### Mg2Zn5O7 (Cm): adjusting biaxial strain in the (001) plane to obtain a required mean nearest-neighbour distance

At which biaxial strain in the (001) plane does the mean nearest-neighbour distance of Mg2Zn5O7 (Cm) reach 1.9730 Å, within 0.0020 Å? This is determined here through PBEsol calculations in VASP. Calculations are available only at the following settings: -2.4, -1.2, 0, +1.2 and +2.4 %.

At -1.2 %, the initial calculation yields 1.9615 Å. At this stage the result is too low. It is known that stretching a crystal usually moves its atoms apart. The search therefore moves to +1.2 %, where the value is 1.9775 Å.

The straight line through the previous two results meets the target at about +0.5 %. Taking the nearest available setting, 0 %, the value obtained is 1.9700 Å. No available setting meets the tolerance. The target of 1.9730 Å lies between the results for 0 % and +1.2 %, which are neighbouring settings, yet neither result is close enough. The nearest is 0 %, with 1.9700 Å. Linear interpolation between the two results reaches the target at about +0.5 %.